## Which share of Hf replaced by Ge gives Hf3N2O3 (Cmcm) the wanted density

Question: at which share of Hf replaced by Ge does the density of Hf3N2O3 (Cmcm) reach 5.7 g/cm³, within 0.2 g/cm³? Answered by calculations with PBEsol in the unnamed code. The calculations can be done at 0, 33.3, 50, 83.3 and 100 % and at no other settings.

Starting at 83.3 %, the result is 6.4 g/cm³.

Above target. To find the direction, a second run at 50 %: 7.5 g/cm³.

The value moved away from the target, so the next run is at 100 %, on the opposite side. It gives 5.7 g/cm³.

That meets the target 5.7 g/cm³ within tolerance. Search stopped after three runs.

The table gives every run in order of execution.

```
share replaced (%)  density (g/cm³)
83.3                            6.4
50                              7.5
100                             5.7
```